## Search over biaxial strain in the (100) plane for a chosen density of Ti2Mo2CN (I-4m2)

This section looks for the biaxial strain in the (100) plane that gives Ti2Mo2CN (I-4m2) a density of 6.75 g/cm³, within 0.02 g/cm³. All runs use r2SCAN in the unnamed code. Calculations are available only at -1.2, 0, +1.2 and +2.4 %.

A first calculation at 0 % yields 6.86 g/cm³.

A result that is too high calls for a change of setting. The change is chosen because stretching a crystal usually lowers its density. +2.4 % is taken next. It yields 6.64 g/cm³.

The last two runs define a straight line. It meets the target at about +1.2 %. The next run is at +1.2 %, the nearest available setting, and gives 6.75 g/cm³.

This value is close enough to the target. The search is complete.